Searching crystals of three elements for a given longitudinal speed of sound

The goal is to find, among 15 crystals of three elements, a crystal whose longitudinal speed of sound is 7.50 km/s to within 0.20 km/s. The longitudinal speed of sound was computed with PET-OMat-S in UPET, candidate by candidate. These are the volume per atom values from earlier calculations, one per candidate:

| candidate | volume per atom (Å³) |
|---|---|
| TiCo2Hg (Heusler) | 14.00 |
| Cr3Ga2Mo3 (R32) | 13.75 |
| MgZnSe2 (Pca2_1) | 25.27 |
| Zn2TeS (R3m) | 24.80 |
| Ta2NiO6 (Cmmm) | 11.70 |
| RuWN (P4/nmm) | 11.65 |
| Mn3CoB4 (Pm) | 8.21 |
| TaVGe2 (R-3m) | 17.03 |
| CoRhRu2 (P-6m2) | 13.15 |
| NiCuRu2 (R3m) | 12.81 |
| Hf4CN2 (I-4m2) | 13.57 |
| Na2NiF6 (Fm-3m) | 12.46 |
| PdPtGe2 (Pmc2_1) | 16.75 |
| Cd2HgS3 (P3m1) | 26.42 |
| InBO3 (R-3c) | 10.90 |

The earlier results for crystals of three elements point to a trend: a larger volume per atom mostly goes along with a lower longitudinal speed of sound. That's what guides the choice here.

The first calculation is for Zn2TeS. It gives 4.09 km/s. The value falls short, so the search moves to a smaller volume per atom. InBO3, with 10.90 Å³, comes out at 6.77 km/s. Since the result is below the target, I picked a crystal with a smaller volume per atom, Mn3CoB4 with 8.21 Å³, and got 8.25 km/s. After three runs, I have to report that the search came up empty. The results and the search rule both point to a volume per atom somewhere between 8.21 Å³ and 10.90 Å³, and there's no untried candidate in that interval. InBO3's value of 6.77 km/s was the nearest we got.